Search among crystals of space group Cm for a given density

This memo covers a search through 14 crystals of space group Cm for a density of 6.236 g/cm³, with a tolerance of 0.100 g/cm³. I run PET-OMat-S+D3(BJ) calculations in UPET 0.3.1 on one candidate at a time. The mean atomic mass is already known for every candidate and is listed below.

| candidate | mean atomic mass (u) |
|---|---|
| Bi2Sb2Te3Se3 | 128.12 |
| Al3Ga2InAs6 | 65.40 |
| ZnHgSe2 | 105.98 |
| AlCuBr2Cl2 | 53.54 |
| MgCdBr2Cl2 | 61.24 |
| ZrTi2VO8 | 30.49 |
| GaAsTeSe2 | 86.04 |
| W2Se3S | 106.11 |
| CsAuBr2Cl | 105.03 |
| Bi6Te3SeS5 | 125.06 |
| Mo3SeS5 | 58.57 |
| Ga6Se5S | 70.44 |
| Sn3Se4S2 | 81.79 |
| Cd3HgTe3Se | 124.95 |

Among crystals of space group Cm, a higher mean atomic mass has mostly gone with a higher density in earlier results, so I chose the next candidate on that basis.

I began with CsAuBr2Cl. Its density comes out as 5.290 g/cm³.

Below the target, so next comes Cd3HgTe3Se, whose mean atomic mass is higher at 124.95 u. It gives 6.236 g/cm³.

This crystal meets the criterion, so I stopped after two runs.